We look for the pressure that gives Ti2SnPbO6 (P4/mmm) a lattice parameter c of 7.84 Å, within 0.01 Å. Each run is a PBE calculation in VASP. Runs were possible at a fixed set of settings only. These were 0, 1.5, 3 and 4.5 GPa.

We start at 0 GPa. The result is 7.90 Å. The search tries 3 GPa next and gets 7.86 Å. The reason for this choice is simple. The value was too high, and pressure usually shortens the lattice parameters. A linear estimate from the last two results points to about 4.5 GPa. We run the closest setting, 4.5 GPa, and get 7.84 Å. This is close enough to the target of 7.84 Å. The search stops after three runs.